The question is which of 8 crystals that contain silver has a density of 11.01 g/cm³, within 0.20 g/cm³. The density is calculated with EAM in LAMMPS 22 Jul 2025, one candidate at a time.

For each candidate, the mean atomic mass is already known. It is given below.

```
candidate   structure  mean atomic mass (u)
Ag3Pb           Fm-3m                   133
Cu2AgPd        P4/mmm                    85
Fe2Ag3Pd3        P4mm                    94
NiCu2Ag          P3m1                    73
Ag3Pt      Cu3Au type                   130
TaAg        CsCl type                   144
AlCu2Ag2          R3m                    74
Ag2Pd            Immm                   107
```

Earlier results for crystals that contain silver show a trend. Those with a higher mean atomic mass mostly have a higher density. This guides the choice of candidates.

The first candidate is AlCu2Ag2. Its density comes out as 8.11 g/cm³.

The last result is too low. A crystal with a higher mean atomic mass is next. This is Ag2Pd, with a mean atomic mass of 107 u. It gives 11.08 g/cm³.

This crystal is the one sought. The search ends after two runs.